Using UPET 0.3.1 with PET-OMat-S, we calculate the density of 9 crystals of space group P4/mmm that contain oxygen, one at a time, until one reaches 5.76 g/cm³ within 0.08 g/cm³. Each candidate's mean atomic mass is already available, as shown below.

```
candidate  mean atomic mass (u)
ScNbSn2O6                 47.13
LiScCu2O4                 30.37
TiCdSeO2                  54.25
Ba2ZrPbO6                 66.91
CdPbO2                    87.90
K2TaNbO6                  44.80
CaCdO2                    46.12
La2FeCoO6                 48.86
K3TaV2O9                  36.27
```

For crystals of space group P4/mmm that contain oxygen, earlier results suggest that the density is mostly higher where the mean atomic mass is higher, and the search follows this trend. The first candidate is Ba2ZrPbO6, with a density of 7.05 g/cm³. The value is above the target. The next candidate should have a lower mean atomic mass. ScNbSn2O6 has 47.13 u, and it gives 5.71 g/cm³. This crystal is the one we were looking for, and the search ends here after two runs.